### Selecting a crystal by band gap among crystals that contain aluminium

Task: among 16 crystals that contain aluminium, find one with a band gap of 3.692 eV (tolerance 0.200 eV). Method: HSE06, in VASP 6.6.1, one candidate per run. Structural relaxation was done separately, with PBE. The table gives the known mean atomic mass of each candidate.

```json
[
  {"candidate": "AlIn2N3 (Cmc2_1)", "mean atomic mass (u)": 49.77},
  {"candidate": "Al2InN3 (P-3m1)", "mean atomic mass (u)": 35.13},
  {"candidate": "Sr2AlBiO6 (Fm-3m)", "mean atomic mass (u)": 50.72},
  {"candidate": "YScAl2O6 (R32)", "mean atomic mass (u)": 28.38},
  {"candidate": "AlIn2Sb3 (I-4m2)", "mean atomic mass (u)": 103.65},
  {"candidate": "Al4InBN6 (P3m1)", "mean atomic mass (u)": 26.47},
  {"candidate": "AlGaPN (R3m)", "mean atomic mass (u)": 35.42},
  {"candidate": "AlGaIn2O4 (P-3m1)", "mean atomic mass (u)": 48.79},
  {"candidate": "Al2PN (R3m)", "mean atomic mass (u)": 24.74},
  {"candidate": "AlAgO2 (R-3m)", "mean atomic mass (u)": 41.71},
  {"candidate": "Sc3AlN4 (P-6m2)", "mean atomic mass (u)": 27.23},
  {"candidate": "AlInCu2O4 (Pnnm)", "mean atomic mass (u)": 41.61},
  {"candidate": "AlSb2As3 (I-4m2)", "mean atomic mass (u)": 82.54},
  {"candidate": "CaLiAlF6 (P-31c)", "mean atomic mass (u)": 20.89},
  {"candidate": "Al2In2As3P (R3m)", "mean atomic mass (u)": 67.42},
  {"candidate": "AlInBN3 (P3m1)", "mean atomic mass (u)": 32.44}
]
```

Earlier results for crystals that contain aluminium show that those with a higher mean atomic mass mostly have a smaller band gap. This guides the choice among the candidates. For AlSb2As3, the first candidate, the band gap is 0.000 eV. The result falls short of the target. Next: AlIn2N3, whose mean atomic mass is lower (49.77 u). Result: 1.922 eV. Too low, so a crystal with a lower mean atomic mass is next: Al2InN3, with mean atomic mass 35.13 u. It gives 3.607 eV. This crystal is the one sought, and the search ends.